Step by step: reaching a chosen lattice parameter a in AlBN2 (Pmm2) by changing the pressure

At which pressure does the lattice parameter a of AlBN2 (Pmm2) reach 2.748 Å, within 0.001 Å? We answer this with calculations using PET-OMat-S+D3(BJ) in UPET 0.3.1. Runs are available at 0, 1, 2 and 4 GPa and at no other settings.

Our starting point is 0 GPa, which gives 2.755 Å.
A value that is too high can be corrected with some basic physics: pressure usually shortens the lattice parameters. So we move to 1 GPa. This gives 2.748 Å.
That is within the tolerance, and no further runs are needed.